This search looks for the biaxial strain in the (11-20) plane at which SiO2 (P6_222) reaches a volume per atom of 14.011 Å³, within 0.020 Å³. I ran the calculations with PET-OMat-S in UPET. Only the settings 0, +1, +2 and +3 % are open to me for calculations.

I started at +3 % and obtained 14.426 Å³.

The last value was too high. Because stretching a crystal usually gives it more volume, I chose +2 % for the next run, and it gave 14.295 Å³.

A straight line through the last two runs reaches the target at about -0.2 %. The nearest available setting is 0 %, which gave 14.021 Å³.

The result lies within the tolerance of the target, so no further runs are needed.